## Finding the pressure that gives AlCl3 (C2/m) the band gap we want

We run GPAW 26.7.0 with HSE06@PBE on AlCl3 (C2/m) and change the pressure until the band gap lands on 6.407 eV, within 0.020 eV. We don't relax the structures in these runs. That step uses PBE+D3(BJ), a different method, and happens first. We can only run calculations at 0, 1, 2 and 4 GPa, so those are the settings we have to work with.

We begin with 0 GPa, which gives 6.600 eV.

Starting at an end of the range, we get a value that is too high. That leaves one direction to search in. 1 GPa comes next and gives 6.484 eV.

The linear estimate from the last two runs puts the target at about 1.7 GPa. So we go to 2 GPa, the nearest setting we have, which gives 6.397 eV.

We now hit 6.407 eV within the tolerance, which finishes the search after three runs.